**Matching a required Fermi velocity within crystals with the zinc-blende structure**

This section searches 11 crystals with the zinc-blende structure for a Fermi velocity of 4.86 ×10⁵ m/s ± 0.20 ×10⁵ m/s. Calculations use PBEsol in FLEUR, one candidate at a time. Input structures: relaxed with r2SCAN. Mean atomic mass is already known for each candidate:

| candidate | mean atomic mass (u) |
|---|---|
| PdGe | 89.5 |
| PtSb | 158.4 |
| CuS | 47.8 |
| NbN | 53.5 |
| CuO | 39.8 |
| CuTe | 95.6 |
| TaC | 96.5 |
| NiN | 36.4 |
| PtS | 113.6 |
| ZnN | 39.7 |
| CuSe | 71.3 |

Among crystals with the zinc-blende structure, a higher mean atomic mass has mostly gone with a higher Fermi velocity in earlier results, and the search uses this. The search starts with PtS, which gives 5.98 ×10⁵ m/s. Above target. A candidate with a lower mean atomic mass is taken: PdGe, mean atomic mass = 89.5 u, giving 9.13 ×10⁵ m/s. PdGe does not follow the rule of thumb: its result lies further from the target. Mean atomic mass alone does not determine the outcome. Since the value is above the target, NiN is chosen for its lower mean atomic mass (36.4 u). Result: 4.90 ×10⁵ m/s. The crystal sought has been found, after three runs.